You want to know which of 14 crystals of space group Fm-3m that contain oxygen comes to a volume per atom of 14.8 Å³, give or take 0.2 Å³. I work through them one at a time with PBE+U in VASP 6.6.1.

For each candidate, the mean atomic mass is already known. The table gives it.

| candidate | mean atomic mass (u) |
|---|---|
| V3SnO4F6 | 32 |
| Ni6CuO8 | 36 |
| NbFePb2O6 | 66 |
| Ba2ErVO6 | 59 |
| MgFe6O8 | 32 |
| Zr3CoO4F6 | 36 |
| Mn2In6PtO8 | 66 |
| Ba2NiSeO6 | 51 |
| Eu2ErTaO6 | 75 |
| MnCu6O8 | 38 |
| Sr2VCrO6 | 37 |
| Sr2NiAsO6 | 40 |
| MnCd2WO6 | 56 |
| Fe6HgO8 | 44 |

For crystals of space group Fm-3m that contain oxygen, earlier results show the mean atomic mass and the volume per atom mostly rising together. I use this to pick the next candidate. The first candidate is MnCu6O8, with a volume per atom of 12.9 Å³. Since the result lies below the target, I pick Ba2NiSeO6, whose mean atomic mass is higher at 51 u. It gives 12.9 Å³. Too low, so I move to a higher mean atomic mass. NbFePb2O6 has 66 u and comes out at 13.2 Å³. That is too low, so I take a crystal with a higher mean atomic mass next: Eu2ErTaO6, whose mean atomic mass is 75 u. It gives 14.7 Å³. This lies within the tolerance, so the search ends with this crystal after four runs.